For RbH (rock salt), the aim is to find the biaxial strain in the (001) plane at which the volume per atom becomes 26.39 Å³, within 0.05 Å³. This was done with PBEsol, using GPAW. Keep in mind that we can run it at -0.75, 0, +0.75 and +1.5 %, and at no other setting.

The first setting tried was 0 %, and it gave 25.76 Å³.

The value so far is too low. Since stretching a crystal usually gives it more volume, the next setting belongs on the side that corrects this, so I tried +0.75 %, which gives 26.09 Å³.

A straight line through the last two runs reaches the target at about +1.43 %. The nearest setting available is +1.5 %, which gave 26.41 Å³.

That meets the target within the tolerance, so there was no need to go further. In all, the search used three runs.